Using PBEsol in Quantum ESPRESSO, we vary the biaxial strain in the (0001) plane for AlGa7N8 (P3m1) until its band gap comes to 2.01 eV, within 0.01 eV. We can run the calculations at -2, -1, 0, +1 and +2 %, and at no other settings.

The first run, at 0 %, gives 2.06 eV. We are above the target and cannot yet tell which way to move, so we run at +2 %. The result is 1.87 eV. Since the target falls between the runs at 0 % and +2 %, the next run is at +1 %, in between. The result is 2.01 eV. That is close enough to the target of 2.01 eV, and the search stops.